The question is at which biaxial strain in the (100) plane the in-plane stress of ZnAg6Sn (Pmm2) reaches -1.85 GPa, within 0.40 GPa. We answer it with PET-OMAD-S calculations in UPET. Keep in mind that the calculations are available at -2.4, -1.2, +1.2 and +2.4 % and at no other settings.

Starting at -2.4 %, we obtain -4.49 GPa.

The current value is too low, and more stretching needs more tensile stress. This points to -1.2 % as the next setting. The run gives -2.10 GPa.

That result is close enough to the target, and the search ends.